# Tuning the lattice parameter b of As2Se3 (single layer) by share of Se replaced by S

Question: at which share of Se replaced by S does the lattice parameter b of As2Se3 (single layer) reach 11.28 Å, within 0.04 Å? Calculations with MACE-MPA-0 in MACE answer it. Only the following settings are available: 33.3, 50, 83.3 and 100 %.

The first run is at 83.3 %. It gives 11.55 Å. Too high. A single run cannot tell which way to go. The next run is at 33.3 %: 12.03 Å. Reverse the direction. The run at 100 % gives 11.29 Å. The result is close enough to the target 11.28 Å. No further run is needed.